Matching of a target minimum direct gap within a set of sheets that contain indium

Calculations with PBE+D4 in CP2K are used to find, among 11 sheets that contain indium, a crystal whose minimum direct gap equals 0.9 eV to within 0.1 eV. Only one candidate is calculated at a time. The mean nearest-neighbour distance of each candidate, known from earlier calculations, is listed in the following table.

| candidate | form | mean nearest-neighbour distance (Å) |
|---|---|---|
| In2SeS | single layer | 2.60 |
| In2S3 | single layer | 2.50 |
| InBi2SbTe6 | single layer | 3.02 |
| InS | single layer | 2.54 |
| InTe | single layer | 2.82 |
| In4TeSe2S | single layer | 2.65 |
| InSbSe3 | 2 layers | 2.78 |
| InSe | parallel, Se over a hollow | 2.67 |
| GaInSeS | single layer | 2.52 |
| InBi2SbS6 | single layer | 2.67 |
| InBi2SbSe6 | single layer | 2.81 |

Candidates were chosen with reference to earlier results for sheets that contain indium, which show that a larger mean nearest-neighbour distance mostly goes with a smaller minimum direct gap. The search is started with InS, which gives 1.9 eV. With the result above the target, InBi2SbTe6 is selected next for its larger mean nearest-neighbour distance of 3.02 Å. This yields 0.9 eV. This is within the tolerance of the target, 0.9 eV, and this crystal is therefore identified as the one sought. The search ended after two runs.